Which pressure gives TiTaWN3 (Pm) the wanted volume per atom

Aim: find the pressure at which TiTaWN3 (Pm) has a volume per atom of 10.02 Å³, within 0.01 Å³. Calculations with MACE-MPA-0 in MACE 0.3.16. Runs can be set up at 0, 1.5, 3 and 4.5 GPa. Intermediate settings are not possible.

The first calculation, at 0 GPa, yields 10.15 Å³. With the value too high, 1.5 GPa is taken next, since pressure lowers the volume per atom. Obtained: 10.11 Å³.

Straight-line estimate: 4.9 GPa. Next run at the nearest available setting, 4.5 GPa. Result 10.02 Å³. That meets the target: at 4.5 GPa, 10.02 Å³, after three runs.